Using HSE06 in VASP 6.6.1, we calculated the ionisation energy for one candidate at a time in order to find which of 11 films that contain selenium reaches 5.56 eV within 0.05 eV. Structural relaxation had been performed separately, using PBE, before the properties were calculated. The table below gives the band gap of every candidate as known from previous calculations.

```
candidate,crystal structure,film,band gap (eV)
NaCr2HgSe4(11-20),–,"8 Å, Hg at the surface",0.76
Ge5Te3SeS(010),Cm,8.2 Å,1.32
Cd2TeSe(10-10),–,"8 Å, Te at the surface",1.76
Sn2SeS(11-20),R-3m,4.2 Å,1.90
Cd3TeSeS(100),Imm2,8.9 Å,1.97
CdPbTeSe(11-20),R3m,8.7 Å,2.34
Pb5Te4Se(100),C2/m,19.8 Å,1.23
Sc2GeTe2Se2(100),Imm2,8.5 Å,1.12
ZnCdHgSe3(11-20),P3m1,4.3 Å,2.55
SnPbSe2(100),P4/nmm,6.5 Å,0.87
Pb6SeS5(010),C2/m,19.2 Å,0.78
```

For films that contain selenium, previous calculations indicate that those with a larger band gap mostly also have a higher ionisation energy, and the next candidate was chosen on this basis.

Sn2SeS(11-20) was calculated first, with an ionisation energy of 5.31 eV. With the result below the target, the search moved to CdPbTeSe(11-20), whose band gap is larger at 2.34 eV, and obtained 5.55 eV. This crystal thus satisfies the target of 5.56 eV and concludes the search.